### Searching films with (110) faces for a given electron affinity

Among 13 films with (110) faces, one is wanted with an electron affinity of 4.058 eV, give or take 0.070 eV. The electron affinity comes from PBEsol+D3 calculations in GPAW, run for one candidate at a time. The crystal structures were relaxed with PBEsol before these calculations. From earlier calculations, the candidates have the following values of band gap.

```
candidate	crystal structure	film	band gap (eV)
BAs(110)	zinc blende	10.1 Å	0.39
BPC2(110)	–	11 Å, B at the surface	0.37
GaN(110)	zinc blende	6.4 Å	1.72
MgSe(110)	zinc blende	10.5 Å	2.66
In2SbAs(110)	–	9 Å, As at the surface	0.64
Cu4SeO(110)	P-43m	13.2 Å	0.40
SiC(110)	zinc blende	9.2 Å, H-capped	1.97
ZnS(110)	zinc blende	3.8 Å	2.82
InSb(110)	–	9 Å, Sb at the surface	0.70
GaSb(110)	zinc blende	17.3 Å	0.41
BP(110)	zinc blende	6.4 Å	0.53
Na2ZnGeO4(110)	C222_1	10.9 Å	2.68
ZnSnP2(110)	I-42d	4.0 Å	1.11
```

For films with (110) faces, earlier results point to a simple pattern: the band gap and the electron affinity tend to move in opposite directions. A larger band gap mostly means a smaller electron affinity, and the choice follows from that.

Starting with MgSe(110), the calculation gives 3.623 eV.

Too low. Moving to a smaller band gap, the next choice is SiC(110) (1.97 eV), which yields 3.041 eV.

The result for SiC(110) moved away from the target, against the rule of thumb, so the band gap is not all that counts. The search goes on. To bring the value up, a crystal with a smaller band gap is needed. In2SbAs(110), with a band gap of 0.64 eV, gives 4.097 eV.

That matches 4.058 eV within the tolerance, so this crystal is the one sought, found after three runs.